Which biaxial strain in the (010) plane brings the mean nearest-neighbour distance of HfNb3O8 (Immm) to 2.062 Å? We accept results within 0.001 Å. Each run is done with MACE at the MACE-MPA-0 level. Only the settings 0, +1.2, +2.4 and +3.6 % are available for runs.

Run 1 is at +2.4 % and gives 2.072 Å. So far the result is too high. From physics, stretching a crystal usually moves its atoms apart. The next setting is chosen on the side this points to. 0 % gives 2.054 Å. A straight line through the last two runs reaches the target at about +1.1 %. The nearest available setting is +1.2 %, which gives 2.062 Å. This value is close enough to the target of 2.062 Å. The search took three runs.